The band gap as a search criterion across crystals of two elements

This search covers 14 crystals of two elements. We seek a band gap of 1.94 eV within 0.10 eV. Each candidate is calculated in turn with LDA in SIESTA. The structures come from an earlier relaxation with HSE06+D3. We already know the mean atomic mass of all candidates. The table shows it.

| candidate | structure | mean atomic mass (u) |
|---|---|---|
| RuO4 | C2/c | 33.01 |
| NbS3 | P-1 | 47.27 |
| SnS2 | P2_1/c | 60.94 |
| Sb2Se3 | Pnma | 96.09 |
| Te2C | Pbcn | 89.07 |
| HfSe2 | R-3m | 112.14 |
| H4C5 | P2_1/c | 7.12 |
| As2Se3 | Pnma | 77.35 |
| As2Se3 | C2/m | 77.35 |
| SiS2 | P2_1/c | 30.74 |
| BiSe2 | C2/m | 122.31 |
| InSe | P-6m2 | 96.90 |
| InSe | R3m | 96.90 |
| GaSe | P-6m2 | 74.35 |

Earlier results for crystals of two elements show that a higher mean atomic mass mostly goes with a smaller band gap. This guides the choice. The search begins with Sb2Se3, which gives 0.85 eV. Since this is too low, a crystal with a lower mean atomic mass is taken next: SnS2, with a mean atomic mass of 60.94 u, which gives 1.89 eV. This is the crystal sought. In total, two runs were made.